For SnCO4 (Cc), the biaxial strain in the (001) plane that gives a density of 4.64 g/cm³, within 0.01 g/cm³, is sought here with PBEsol in GPAW. The accessible settings are limited to -2, -1, 0, +1 and +2 %, and no intermediate values can be run.

The search starts at 0 %, which gives 4.52 g/cm³. So far the result is too low, and stretching a crystal usually lowers its density. This points to -1 % as the next setting, which yields 4.59 g/cm³.

A straight line through the last two runs reaches the target at about -1.7 %. The nearest available setting is -2 %, which gives 4.65 g/cm³. Here the result falls within the tolerance, which concludes the search.

Listed in the following table are all runs, in the order they were made.

```json
[
  {"strain (%)": 0, "density (g/cm³)": 4.52},
  {"strain (%)": -1, "density (g/cm³)": 4.59},
  {"strain (%)": -2, "density (g/cm³)": 4.65}
]
```